Aim: the pressure that brings the lattice parameter c of NiCu3 (Cmmm) to 8.244 Å, within 0.005 Å. Method: r2SCAN in GPAW. I can run the calculations only at the following settings: 0, 1.5, 3, 4.5 and 6 GPa.

Run 1 is at 6 GPa. It gives 8.141 Å.

The result so far is too low. Since pressure usually shortens the lattice parameters, I move to 4.5 GPa, which gives 8.165 Å.

From a straight line through the last two results, I expect the target near −0.4 GPa. At 0 GPa, the nearest setting I can use, the result is 8.242 Å.

This meets the target of 8.244 Å: at 0 GPa, the value is 8.242 Å. The search took three runs.